We search for the biaxial strain in the (001) plane at which the in-plane stress of Ti5SiN8 (F-43m) reaches -8.8 GPa within 0.8 GPa, using PBE calculations in VASP. The available settings are limited to -2, -1, +1 and +2 %.

A first run at +1 % gives a value of 3.7 GPa. We know that more stretching needs more tensile stress. As the present value is too high, the search continues with -2 % and obtains -8.3 GPa. The result meets the target of -8.8 GPa within the tolerance, so the search stops after two runs.